We have been determining, by calculation with PBE+D3(BJ) in VASP, which pressure gives ScAuCl4 (C2/m) a mean nearest-neighbour distance of 2.5163 Å to within 0.0020 Å. The calculations could only be carried out at 0, 1.5, 3 and 6 GPa, so the answer has to be read from these settings.

The first run, at 6 GPa, gave 2.4929 Å. The value obtained so far was too low, and since pressure usually brings the atoms closer together, the search moved to 3 GPa, which gave 2.5080 Å.

Following a straight line through the previous two results, we expected to meet the target at about 1.4 GPa. The closest available setting, 1.5 GPa, gave 2.5164 Å. This lies within the tolerance, so the search ended here after three runs.

The runs discussed in this report are summarised below, arranged in the order in which they were performed.

| pressure (GPa) | mean nearest-neighbour distance (Å) |
|---|---|
| 6 | 2.4929 |
| 3 | 2.5080 |
| 1.5 | 2.5164 |